For AlGaO3 (Cm), the minimum direct gap is to be brought to 2.932 eV, within 0.030 eV, by choosing the biaxial strain in the (001) plane. Calculations with PBE in VASP at different settings settle the question. Calculations are available only at -1.6, -0.8, 0, +0.8 and +1.6 %, so the answer has to be chosen from among these settings.

Starting at 0 %, the result is 3.106 eV. Since the result is too high and a single point gives no direction, a second run at -1.6 % is needed. It yields 3.291 eV.

A linear estimate based on the last two runs gives about +1.50 %. The nearest possible setting, +1.6 %, yields 2.862 eV. On a straight line through the last two points, the target lies at about +1.08 %. The closest setting we can use is +0.8 %, and there the result is 2.990 eV. No available setting meets the tolerance. The settings +0.8 % and +1.6 % are neighbours and their results bracket 2.932 eV, but both miss it by too much. The best we can offer is +0.8 %, which gives 2.990 eV, while linear interpolation between the two places the target at roughly +1.16 %.

The following table gathers the runs from the steps above, kept in the sequence in which they were made.

| strain (%) | minimum direct gap (eV) |
|---|---|
| 0 | 3.106 |
| -1.6 | 3.291 |
| 1.6 | 2.862 |
| 0.8 | 2.990 |